**Selecting one of the crystals of space group Pmm2 by its Fermi velocity**

We looked for a crystal with a Fermi velocity of 3.576 ×10⁵ m/s, within 0.090 ×10⁵ m/s, among 11 crystals of space group Pmm2. Each candidate was calculated in turn with LDA in FLEUR. The calculations started from structures that had already been relaxed with r2SCAN. Before the search, the mean atomic mass of every candidate was available. These values are listed in the table that follows.

| candidate | mean atomic mass (u) |
|---|---|
| RhRu3 | 101.53 |
| NiRuWMo | 109.89 |
| Ag3Sb | 111.34 |
| CoRu3 | 90.54 |
| TiTaCN | 63.71 |
| CuPtW2 | 156.58 |
| TiNbN2 | 42.20 |
| VWN2 | 65.70 |
| NiRu3 | 90.48 |
| CoPtW2 | 155.42 |
| TaPtIrW | 188.02 |

For crystals of space group Pmm2, earlier work had found that the Fermi velocity tended to be higher when the mean atomic mass was higher. This served as a guide in choosing candidates.

1. The first candidate was TiTaCN, whose Fermi velocity came out at 2.643 ×10⁵ m/s.
2. This was too low, so a crystal with a higher mean atomic mass was taken next: NiRu3, whose mean atomic mass was 90.48 u. It gave 3.501 ×10⁵ m/s.

This crystal was therefore the one sought, and the search ended after two runs.